# Picking one of the crystals of space group I-4 by its minimum direct gap

Among 10 crystals of space group I-4, I looked for one with a minimum direct gap of 4.2 eV to within 0.2 eV. The calculations were done with LDA in Quantum ESPRESSO 7.5, one candidate at a time. The relaxation of the structures was done separately, with PBEsol, before these calculations.

We already know the mean atomic mass of all the candidates. They are listed here:

| candidate | mean atomic mass (u) |
|---|---|
| Zr2SiGeO8 | 34.26 |
| Zn5Te4Se | 91.63 |
| Al2GaBN4 | 23.82 |
| Li2SnPbTe4 | 106.27 |
| AlAsO4 | 27.65 |
| ZnAu2SiS4 | 76.96 |
| LiSiBSe4 | 51.67 |
| LiSiBO4 | 15.69 |
| Cd5Te4Se | 115.14 |
| ZnAg2SiS4 | 54.68 |

Among crystals of space group I-4, a higher mean atomic mass has mostly gone with a smaller minimum direct gap in earlier results. That helped decide which candidate to try.

1. Starting with Zn5Te4Se, the result was 1.1 eV.
2. Since the result is below the target, I moved to a lower mean atomic mass and took AlAsO4 (27.65 u), which gave 4.3 eV.

Since that is close enough to 4.2 eV, this crystal is the one the search was meant to find, and the search ends after two runs.